Searching among crystals of space group Fmm2 for a crystal with a given density of states near the Fermi level

Problem: which of 9 crystals of space group Fmm2 has a density of states near the Fermi level of 0.416 states/eV per atom, within 0.020 states/eV per atom? I calculate the density of states near the Fermi level with PBEsol in VASP, one candidate at a time.

I start from the volumes per atom found in earlier calculations, listed here for each candidate.

| candidate | volume per atom (Å³) |
|---|---|
| Al3CoCu2 | 13.3 |
| FeCoNi2B2 | 8.5 |
| In2AgSn2 | 24.0 |
| Ag2AuSn3 | 21.2 |
| Al3CdPd2 | 16.7 |
| CoNi3B2 | 8.4 |
| Ru | 13.5 |
| FeCo2NiB2 | 8.5 |
| V3MoSi2 | 13.3 |

I choose using a trend from earlier results for crystals of space group Fmm2: where the volume per atom is larger, the density of states near the Fermi level is mostly lower.

1. First I calculate FeCoNi2B2: 0.955 states/eV per atom.
2. The result is above the target. Next I try Ag2AuSn3, whose volume per atom is larger (21.2 Å³), and obtain 0.352 states/eV per atom.
3. To bring the value up I need a smaller volume per atom, so I calculate Ru (13.5 Å³) and find 0.777 states/eV per atom.
4. Too high. I move to a larger volume per atom and choose Al3CdPd2 (16.7 Å³), which gives 0.403 states/eV per atom.

With this I have found the crystal for the target of 0.416 states/eV per atom after four runs.